**Finding a suitable formation energy among crystals that contain iodine**

The question addressed here is which of 11 crystals that contain iodine reaches a formation energy of -1.6529 eV/atom, allowing a deviation of 0.0600 eV/atom. Candidates were calculated singly with rev-vdW-DF2 in CP2K. The following table lists the mean nearest-neighbour distance of each candidate, taken from earlier calculations.

```
candidate          mean nearest-neighbour distance (Å)
HgSbI2N (Amm2)                                   2.404
BiSeI (Pnma)                                     2.952
BiI3 (P-31m)                                     3.130
Hg2IBr (I4mm)                                    2.694
PbI2 (P3m1)                                      3.297
Rb3LiI4 (Pm-3m)                                  3.573
Au2ICl (P4mm)                                    2.846
Hg2ICl (I4mm)                                    2.615
CsRbPdIBr5 (Imm2)                                2.821
SbI3 (P-31m)                                     3.073
WMoBi2I2 (P-6m2)                                 2.897
```

The selection is guided by earlier results for crystals that contain iodine: in these, a larger mean nearest-neighbour distance mostly goes with a lower formation energy.

The value obtained for Hg2IBr, the starting candidate, is -0.4995 eV/atom. As the result exceeds the target, the search moves to a larger mean nearest-neighbour distance. The next candidate, PbI2 (3.297 Å), yields -1.0186 eV/atom. The value lies above the target. Rb3LiI4, whose mean nearest-neighbour distance is larger at 3.573 Å, is therefore calculated next and gives -1.6445 eV/atom. This crystal meets the target within the tolerance and is the one sought.